### Locating a target minimum direct gap among crystals of three elements

Which of 11 crystals of three elements has a minimum direct gap of 4.775 eV, within 0.200 eV, is determined with PBE+D3 in VASP, the minimum direct gap being calculated for one candidate at a time. The crystal structures had been relaxed beforehand with PBEsol. The mean atomic mass of each candidate is already known and is listed below.

```
candidate,mean atomic mass (u)
Al3Ga2P5 (C2),37.5
MgZn3O4 (P3m1),35.6
MgZnO2 (P3m1),30.4
Si2GeO6 (C2),25.0
Al3Ga2Sb5 (C2),82.9
K4NaCl5 (I4/m),35.7
Al3Ga2As5 (C2),59.5
SiGe2Sn (I-42d),73.0
Cd4Se3S (Cm),89.8
LaAlO3 (Imma),42.8
AlInS3 (R3c),47.6
```

Earlier results for crystals of three elements indicate that a higher mean atomic mass mostly comes with a smaller minimum direct gap, and the candidates are chosen with this in mind.

As the first candidate, AlInS3 is calculated, and its minimum direct gap comes out as 1.803 eV. As the value is too low, Si2GeO6 is calculated next, its mean atomic mass being lower at 25.0 u. The result is 4.910 eV. This crystal is therefore the one sought, and the search is ended.